Using MACE and MACE-MPA-0, we search for the pressure at which Ge7TeSe6 (C2/m) reaches a lattice parameter c of 9.72 Å within 0.01 Å. Calculations are available only at the following settings: 0, 1.5, 3 and 4.5 GPa.

The first run, at 1.5 GPa, gives 9.80 Å. So far the result is too high. We know that pressure usually shortens the lattice parameters. Following that, the next run uses 4.5 GPa and yields 9.66 Å. Fitting a straight line to the last two results puts the target at roughly 3.2 GPa. Running at 3 GPa, the nearest setting, gives 9.72 Å. Here the result meets the target within the tolerance, and the search is complete after three runs.